## Finding the pressure that gives VW2Si6 (Immm) a set lattice parameter c

Which pressure gives VW2Si6 (Immm) a lattice parameter c of 9.3359 Å, within 0.0100 Å? Runs with PBEsol in VASP settle it. The available settings are 0, 4, 8, 12 and 16 GPa, and no others.

At 0 GPa, the first result is 9.5092 Å. The current result is too high. Because pressure usually shortens the lattice parameters, the step goes to 8 GPa. It gives 9.3918 Å.

The linear estimate from the last two runs is about 11.8 GPa, so the next run is at 12 GPa, the closest available setting: 9.3394 Å. The result is close enough to 9.3359 Å, and the search ends here.